# Searching among crystals that contain titanium for a set value of density

The goal is to find, among 9 crystals that contain titanium, a crystal with a density of 5.98 g/cm³. A deviation of 0.20 g/cm³ is accepted. The density of each candidate is computed separately with PET-MAD-S 1.6 in UPET 0.3.1.

The following table gives the mean atomic mass of all candidates. These values were available before the search.

```
candidate          mean atomic mass (u)
TiGeN2O (Cm)                      32.90
Ti3TaSi3Ge (Pmm2)                 60.18
TiTa2C3 (P-3m1)                   74.30
Hf3Ti2N5 (C2/m)                   70.12
Zr2HfTi2N5 (R-3m)                 52.67
TiMoN2 (Pnnm)                     42.96
ZrHf2TiO8 (Amm2)                  52.01
HfTiO4 (P-4m2)                    48.39
HfTiSi2 (Pmc2_1)                  70.63
```

Earlier results for crystals that contain titanium show that those with a higher mean atomic mass mostly have a higher density. This trend guides the choice of candidates. We start with TiTa2C3. The calculation gives 11.42 g/cm³. This is too high. A crystal with a lower mean atomic mass is next: TiMoN2, with 42.96 u. It gives 7.18 g/cm³. The target is estimated at a mean atomic mass of about 34.09 u by a straight line through the last two points, and TiGeN2O, with 32.90 u, is the closest remaining choice. It gives 3.84 g/cm³. The search does not find the wanted crystal. Its mean atomic mass is expected between 32.90 u and 42.96 u, according to the results and the guiding rule. No untried candidate has a mean atomic mass in that interval. The best result so far belongs to TiMoN2, with 7.18 g/cm³. This conclusion rests on three runs in total.